Among 10 crystals of two elements, which one reaches a Debye temperature of 173 K, to within 10 K? Candidates are calculated one by one with PBEsol in VASP. The following table shows the mean nearest-neighbour distance of the candidates, as obtained in earlier calculations.

| candidate | structure | mean nearest-neighbour distance (Å) |
|---|---|---|
| Bi4Se3 | R-3m | 2.95 |
| ZrAg | P4/mmm | 2.97 |
| AlI | NiAs type | 3.21 |
| AgPt | P4/mmm | 2.77 |
| NiRh2 | P-3m1 | 2.55 |
| WS3 | P6/mmm | 2.32 |
| MnO2 | Fd-3m | 1.90 |
| LuMg | CsCl type | 3.19 |
| PdSi | CsCl type | 2.62 |
| AlMo3 | Pm-3n | 2.53 |

The choice is guided by earlier results for crystals of two elements. In these, crystals with a larger mean nearest-neighbour distance mostly have a lower Debye temperature.

I start with MnO2, which gives 589 K. Since the value is too high, a larger mean nearest-neighbour distance is needed. Bi4Se3 has 2.95 Å and gives 167 K. That matches the target of 173 K, and the search stops after two runs.